For Zn7HgTe7Se (Pm), which strain along [001] under uniaxial stress gives a density of 5.65 g/cm³, within 0.01 g/cm³? We answer this with calculations in VASP 6.6.1, using PBE. The choice of settings is limited to -2, -1, 0, +1 and +2 %, and no further values can be calculated.

The search starts at 0 %. The result there is 5.71 g/cm³. So far the result is too high. Given that stretching a crystal usually lowers its density, the setting on the side indicated is +2 %, and it yields 5.65 g/cm³. The value lies inside the tolerance, so the search finishes with two runs.